### Setting the minimum direct gap of Si7Ge3 (R3m) through the choice of biaxial strain in the (0001) plane

For Si7Ge3 (R3m), which biaxial strain in the (0001) plane brings the minimum direct gap to 0.44 eV, within 0.04 eV? Each trial is a PBE calculation in VASP. The available settings are -1.5, 0, +1.5 and +3 %. There are no runs at any other setting.

The first calculation, at 0 %, yields 1.06 eV. Too high, and one run alone gives no direction. At +1.5 % the result is 0.73 eV. Draw a straight line through the last two points: it hits the target near +2.8 %. We take +3 %, the closest setting, and get 0.42 eV. That is within the tolerance, so the search stops here.